Which of 12 crystals that contain scandium has a transverse speed of sound of 2.878 km/s, within 0.100 km/s? We calculate the transverse speed of sound with PET-OMAD-S in UPET, one candidate at a time. Earlier calculations give the volume per atom for every candidate, as shown in the following table.

```
candidate,volume per atom (Å³)
ScAl2GaN4 (P3m1),11.594
Sc3GaIn4N8 (P3m1),14.462
Sc2Al2InN5 (C2/m),10.303
Sc4Ag3Rh (Im-3m),18.383
Na3Sc2InS6 (C2/m),20.081
CaScGeH (P-6m2),18.738
ScAlGa2N4 (Cmmm),9.605
Sc2Fe (I4/mcm),17.827
Sc4Cu3Ru (Im-3m),16.316
ScAlInN3 (Cm),13.196
Sc4Sb3P (Pm-3m),22.960
ScS (rock salt),17.023
```

The choice of candidate is guided by earlier results for crystals that contain scandium, in which a larger volume per atom mostly came with a lower transverse speed of sound.

First, we calculate ScAlGa2N4. The result is 4.895 km/s. That is too high. Moving to a larger volume per atom, we take Sc2Fe, whose volume per atom is 17.827 Å³. Its result is 2.187 km/s. Drawing a straight line through the previous two points, the target should be near a volume per atom of 15.729 Å³. The nearest remaining candidate is Sc4Cu3Ru, at 16.316 Å³, which gives 2.744 km/s. The value falls short of the target, so we go to a smaller volume per atom. For Sc3GaIn4N8 (volume per atom 14.462 Å³), the result is 3.014 km/s. The search ends without finding the crystal. As the rule guiding the search and the results so far suggest, its volume per atom should be between 14.462 Å³ and 16.316 Å³. No candidate that has not yet been tried lies in this interval. Of the crystals computed, Sc4Cu3Ru gave the closest value, 2.744 km/s.